At which share of Cd replaced by Mg does the density of CdO (zinc blende) come to 6.196 g/cm³, within 0.200 g/cm³? Calculations with MACE-MPA-0 in MACE answer this. Runs are available only at the following settings: 0, 25, 50, 75 and 100 %.

The search starts at 25 %, which gives 5.642 g/cm³.

The result falls short of the target. A second run at 0 % is needed to see which way to go, and it gives 6.243 g/cm³.

That is within the tolerance, so the search ends here.